Target: a band gap of 1.05 eV for ZrTiPtS6 (single layer), within 0.01 eV. Setting to vary: biaxial strain in its plane. Each value is calculated with PBE in VASP. Runs are possible only at 0, +0.75, +1.5 and +3 %.

Starting at 0 % gives 0.92 eV. As the first run was made at an end of the range and fell short, there is just one direction left to explore. Trying +0.75 % gives 0.96 eV. The last two runs define a straight line. It meets the target at roughly +2.44 %. At +3 %, the nearest setting, we get 1.05 eV. The result lies within the tolerance, so the search is over.